The task is to determine at which biaxial strain in the (0001) plane the birefringence of LaYO3 (P3m1) comes to -0.058 within 0.002. Each run is a PBE calculation in VASP 6.6.1. Only the settings -1.2, 0, +1.2 and +2.4 % are open to calculation, so the search proceeds over this list alone.

The first run, at 0 %, gives -0.046.
Because the value is too high and one point fixes no direction, we take a second point at -1.2 %, where we find -0.057.
Since this is close enough to the target of -0.058, no further runs are needed.